## Adjusting the biaxial strain in the (0001) plane to give Re2Sn2SeS7 (P3m1) a chosen volume per atom

The question here is at which biaxial strain in the (0001) plane the volume per atom of Re2Sn2SeS7 (P3m1) reaches 20.4 Å³, within 0.1 Å³. Calculations with PBE+D3(BJ) in VASP answer it. One thing to be aware of is that the setting cannot be varied freely. Runs are possible at -1, 0, +1 and +2 % and at no other values.

At 0 %, the starting point, the result is 20.0 Å³.

The current result is too low, and stretching a crystal usually gives it more volume. Putting those two together, the next setting to try was +1 %. It gave 20.3 Å³.

Since this is within the tolerance, the search is finished, with two runs in total.